The in-plane stress of Ti5Al2C3 (R-3m) is to be brought to -6.007 GPa, within 0.600 GPa, by choosing the biaxial strain in the (11-20) plane. Each run is a SevenNet-l3i5 calculation in SevenNet. Only -2, -1, +1 and +2 % may be used as settings for the runs.

The first run, at +1 %, gives 2.859 GPa. At present the value is too high. It is known that more stretching needs more tensile stress, so the search moves to -1 %. This gives -2.975 GPa. A straight line through the last two runs reaches the target at about -2.0 %. The nearest available setting is -2 %, which gives -6.024 GPa. This is within the tolerance of the target, so the search ends here.